# Selection among crystals that contain gallium by effective hole mass

Which of 12 crystals that contain gallium has an effective hole mass of 0.16 mₑ, within 0.01 mₑ? The effective hole mass is calculated with PBEsol+D3(BJ) in SIESTA, one candidate at a time. The table below gives the band gap of every candidate, taken from earlier calculations.

```
candidate    structure  band gap (eV)
GaBSbP             R3m          0.683
AlGa6Sb2As5         Cm          0.343
AlGaInP3            Cm          1.422
GaIn3P4            R3m          0.645
GaInAsP           Pmm2          0.426
GaInSe2            R3m          0.314
GaS                R3m          1.289
AlGa3In2N6          Cm          1.116
LiGaO2          P4/mmm          0.930
AlGa3P4          I-42m          1.472
Ga2InN3             Cm          0.880
Ga5As2P3           R3m          1.228
```

For crystals that contain gallium, earlier results indicate that a larger band gap mostly goes with a larger effective hole mass. The search uses this relation.

The first candidate is GaInAsP. Its effective hole mass comes out as 0.09 mₑ. The result is below the target. The next candidate should have a larger band gap, and GaIn3P4 (band gap 0.645 eV) gives 0.16 mₑ. The search ends here after two runs: this crystal meets the target.